The task here is to find, among 17 crystals that contain vanadium, a crystal whose density is 10.198 g/cm³ within 0.300 g/cm³. Each candidate is calculated in turn with PBE in VASP.

Before the search begins, the mean atomic mass is known for all candidates. The values are listed below.

| candidate | mean atomic mass (u) |
|---|---|
| NbVMoSi6 (P2) | 45 |
| VCo2Pb (Heusler) | 94 |
| Na3VAs2Cl2 (Fmm2) | 43 |
| Sr2VInO6 (P4/mmm) | 44 |
| VCrW2N4 (Pmm2) | 66 |
| Ta2NbVSi2 (P3m1) | 94 |
| MgV2SiO8 (Amm2) | 24 |
| ZrVC2 (C2/m) | 42 |
| VAl2BiO6 (R3) | 41 |
| Ta2VC3 (I4/mmm) | 75 |
| TaNb2VSi4 (Pmm2) | 66 |
| TiNbV2O8 (Cmmm) | 31 |
| HfV (WC type) | 115 |
| NaYVO4 (I4mm) | 32 |
| TaVS5 (Pmn2_1) | 56 |
| V3Au (Pm-3n) | 87 |
| Nb4VC2N3 (P-6m2) | 49 |

For crystals that contain vanadium, earlier results indicate that the density is mostly higher where the mean atomic mass is higher. The choice of candidates follows this trend. The first candidate is VCo2Pb. Its density is 10.871 g/cm³. To bring the value down, the next candidate is V3Au, with a lower mean atomic mass, namely 87 u. Its result is 10.058 g/cm³. The search ends with V3Au, whose value of 10.058 g/cm³ meets the target after two runs.